This entry determines, by calculations with PBEsol in Quantum ESPRESSO, the biaxial strain in the (001) plane that brings the density of ZrO2 (P2_1/c) to 5.86 g/cm³ within 0.01 g/cm³. The settings open to calculation are restricted to -4.5, -3, -1.5 and 0 %.

The initial run is made at -3 % and gives 6.04 g/cm³. The search has so far produced a value that is too high. Because stretching a crystal usually lowers its density, it proceeds to -1.5 %, where the result is 5.95 g/cm³. From the last two runs, a linear estimate puts the target at about 0.0 %. At 0 %, the nearest setting to this, the result is 5.86 g/cm³. This falls within the tolerance of the target, so the search ends.